## Finding the strain along [11-20] under uniaxial stress that gives Rb2TeBr3Cl3 (R3m) a target volume per atom

At which strain along [11-20] under uniaxial stress does the volume per atom of Rb2TeBr3Cl3 (R3m) reach 32.46 Å³, within 0.03 Å³? Calculations with PBEsol in GPAW 26.7.0 answer this. Calculations are available only at the following settings: 0, +1.5, +3 and +4.5 %.

Starting at 0 %, the run gives 31.83 Å³. The value so far is too low. Since stretching a crystal usually gives it more volume, the next run moves to +3 %, which gives 32.26 Å³. Drawing a straight line through the last two results puts the target near +4.4 %. At the nearest setting, +4.5 %, the result is 32.45 Å³. This lies within the tolerance of the target, so the search ends after three runs.